The aim was to find the biaxial strain in the (001) plane at which the mean nearest-neighbour distance of HfTiPb2O6 (P4mm) reached 2.104 Å, within 0.001 Å. This was answered with MACE-MPA-0 calculations in MACE 0.3.16. No runs were possible between or beyond the listed settings, which were -0.8, 0, +0.8 and +1.6 %.

The search began at 0 %, which gave 2.087 Å. The next setting, +0.8 %, was chosen on the side indicated by the fact that stretching a crystal usually moves its atoms apart, as the value so far was too low. It gave 2.096 Å. A straight line through the last two runs reached the target at about +1.51 %. The nearest setting available, +1.6 %, gave 2.104 Å. This was within the tolerance, and the search ended after three runs.